Runs with r2SCAN in VASP were used to locate the biaxial strain in the (001) plane at which the effective electron mass of CdSi2SnO6 (C2/c) equals 1.785 mₑ to within 0.020 mₑ. Calculations can only be done at -2.4, -1.2, 0, +1.2 and +2.4 %.

The first run is at 0 % and gives 1.671 mₑ. The value is below the target. With a single point the direction is unknown, so I tried −1.2 % next, which gives 1.782 mₑ. That is within the tolerance, so the search stops here.